A search through crystals that contain oxygen for a wanted value of minimum direct gap

The task is to find, among 14 crystals that contain oxygen, one whose minimum direct gap is 3.905 eV to within 0.100 eV. Each candidate is calculated in turn with mBJ in VASP. These calculations start from structures that had already been relaxed with LDA.

The following table gives the known mean atomic mass of each candidate.

\begin{tabular}{lr}
\hline
candidate & mean atomic mass (u) \\
\hline
Zn2GeSnO6 (R3) & 41.81 \\
ZrO2 (P4\_2/nmc) & 41.07 \\
ScBiO3 (P3m1) & 60.39 \\
RbScO2 (R-3m) & 40.61 \\
NaNO3 (R-3c) & 17.00 \\
ZrHfSi2O8 (I-4m2) & 37.82 \\
Al2O3 (R-3c) & 20.39 \\
GeSnO3 (Amm2) & 47.87 \\
LiTaNbAgO6 (R3) & 48.47 \\
Li2TaNbO6 (R3) & 38.37 \\
Mg4CdHgO6 (P2/m) & 42.18 \\
LiGaO2 (P4/mmm) & 27.17 \\
ZrHfTiO6 (P3m1) & 45.95 \\
Zr2HfTiO8 (Pmm2) & 44.73 \\
\hline
\end{tabular}

We can be guided by a trend seen before in crystals that contain oxygen: those with a higher mean atomic mass mostly have a smaller minimum direct gap. Our first choice is Al2O3, which gives 8.140 eV. This is too high, so we turn to a crystal with a higher mean atomic mass: LiTaNbAgO6, with 48.47 u. It gives 2.118 eV. A straight line through the last two results puts the target at a mean atomic mass of about 40.14 u. Of the remaining crystals, RbScO2 comes nearest (40.61 u), and it gives 5.129 eV. From a straight line through the last two results we estimate a mean atomic mass of 43.81 u. The nearest candidate left is Zr2HfTiO8, with 44.73 u, giving 3.841 eV. This crystal meets the requirement, and we stop here after four runs.